The question is which of 13 crystals that contain gallium reaches an elastic constant C13 of 84.05 GPa, with a tolerance of 3.00 GPa. PBE calculations in the unnamed plane-wave code test one candidate at a time. Earlier calculations give the formation energy of each candidate, as listed below.

```
candidate   structure  formation energy (eV/atom)
Al3GaS6            R3                       -0.90
Ga5As2P3          R3m                       -0.39
GaIn4P5         I-4m2                       -0.26
Al3GaO6            R3                       -2.68
LaSc2GaO6          R3                       -3.03
Ga3As2P          P3m1                       -0.36
Al2Ga3AsP4        R3m                       -0.49
Al5GaSb6         P31m                       -0.16
Sc3Ga5N8         P3m1                       -0.83
Ti2GaNi2P         R3m                       -0.71
AlGa2In2P5      I-4m2                       -0.37
YGaN2           P-4m2                       -0.76
Al3GaSe6           R3                       -0.68
```

For crystals that contain gallium, earlier results show that the elastic constant C13 is mostly lower when the formation energy is higher, so the next candidate is chosen with that in mind.

Calculated first, AlGa2In2P5 gives an elastic constant C13 of 51.59 GPa.

The result is too low. Next is Sc3Ga5N8, whose formation energy is lower at -0.83 eV/atom, and it gives 99.32 GPa.

The last two results, joined by a straight line, suggest a formation energy of about -0.68 eV/atom. Among the remaining crystals, Al3GaSe6 at -0.68 eV/atom is closest. It gives 39.03 GPa.

That is too low, so a crystal with a lower formation energy comes next: YGaN2, with -0.76 eV/atom. It gives 107.47 GPa.

The result is too high. Next is Ti2GaNi2P, whose formation energy is higher at -0.71 eV/atom, and it gives 85.70 GPa.

The answer is Ti2GaNi2P, with 85.70 GPa, after five runs.